Which of 9 crystals of space group P4/mmm has a maximum zone-centre phonon frequency without LO shift of 103.61 cm⁻¹, within 20.00 cm⁻¹? The search answers this by calculating one candidate at a time with LDA in GPAW 26.7.0. Previous calculations provide the volume per atom of all candidates. The table below lists them.

```
candidate  volume per atom (Å³)
Hg2Ir                     20.45
NbAlRh2                   13.98
Ti2RuMo                   14.32
ZrTaCN                    11.10
ZnPt                      13.52
SnPbSeS                   25.25
K2TaNbO6                  12.25
NbAlCo2                   12.12
NbAlIr2                   14.18
```

Among crystals of space group P4/mmm, a larger volume per atom mostly goes with a lower maximum zone-centre phonon frequency without LO shift. The search uses this to pick candidates.

1. The search starts with NbAlRh2. The result is 343.32 cm⁻¹.
2. This is above the target. The next crystal is Hg2Ir, whose volume per atom of 20.45 Å³ is larger. It gives 194.51 cm⁻¹.
3. The straight line through the last two results points to a volume per atom of about 24.40 Å³. The next candidate is SnPbSeS, at 25.25 Å³. Its value is 116.58 cm⁻¹.

The target of 103.61 cm⁻¹ is reached within the tolerance. This crystal is the answer, found after three runs.